Target: a density of 6.599 g/cm³, within 0.020 g/cm³, for BiI (C2/m). Setting varied: biaxial strain in the (001) plane. Method: revPBE+D3 in SIESTA. Calculations are available only at 0, +1.5, +3 and +4.5 %.

The search starts at 0 %, which gives 6.722 g/cm³. The value so far is too high. Since stretching a crystal usually lowers its density, the next run uses +3 %, which gives 6.476 g/cm³. By a linear estimate the target lies at about +1.5 %. The run at +1.5 %, the nearest setting, gives 6.598 g/cm³. The value falls within the tolerance, and no further runs are needed.